For AlN (wurtzite), the pressure is varied until the density lies within 0.005 g/cm³ of 3.297 g/cm³. The density at each setting is calculated with MACE-MPA-0+D3(BJ) in MACE 0.3.16. Runs are available only at 0, 1.5, 3, 4.5 and 6 GPa.

A first calculation at 0 GPa yields 3.266 g/cm³.

Because pressure raises the density, a value that is too low calls for a move toward 1.5 GPa. That run gives 3.295 g/cm³.

This meets the target of 3.297 g/cm³ within the allowed deviation. No further runs are needed.